Among 10 crystals of space group R3m, we seek one whose effective hole mass is 0.20 mₑ, within 0.03 mₑ. Calculations with r2SCAN+D3(BJ) in VASP 6.6.1 check the candidates one at a time. The crystal structures were relaxed beforehand with a different method, PBE+D3(BJ).

For each candidate, the minimum direct gap comes from earlier calculations. They are listed here.

```
candidate  minimum direct gap (eV)
Ga3P3H2                        1.8
Hg2PbI6                        1.6
BiSb3S6                        0.4
InBiTeSe2                      1.2
Cd2PbI6                        2.7
GaInSeS                        1.2
In8TeSe6S                      0.7
Al2TeSe                        1.8
InTe                           0.6
In4Se3S                        0.6
```

A rule of thumb guides the next pick. In earlier results for crystals of space group R3m, those with a larger minimum direct gap mostly have a larger effective hole mass.

For GaInSeS, the first candidate, the effective hole mass is 0.29 mₑ. That is too high. So the next crystal should have a smaller minimum direct gap. We pick In8TeSe6S, with 0.7 eV. It gives 0.21 mₑ. This is the crystal the search was looking for.